**Mn2Fe2Ni3Pd (Pmmm): search over strain along [010] under uniaxial stress for a target mean nearest-neighbour distance**

Goal: a mean nearest-neighbour distance of 2.5432 Å for Mn2Fe2Ni3Pd (Pmmm), within 0.0008 Å, by tuning the strain along [010] under uniaxial stress. Calculations: PBE in VASP. The settings open to me are -1.5, -0.75, 0, +0.75 and +1.5 %, and nothing else.

First setting tried: 0 %. Result: 2.5380 Å. That is too low, and one run does not tell me which way to go, so I made a second run at +0.75 %. It gives 2.5344 Å. The linear estimate from the last two runs is about −1.08 %. I used −0.75 %, the closest setting, and got 2.5415 Å. Still short of the target after a step the right way. I tried −1.5 %, further on: 2.5456 Å. End of search, no setting found. The results for the neighbouring settings −1.5 % and −0.75 % bracket 2.5432 Å, yet both miss the tolerance. Best is −0.75 %, giving 2.5415 Å. By linear interpolation the target would sit near −1.06 %.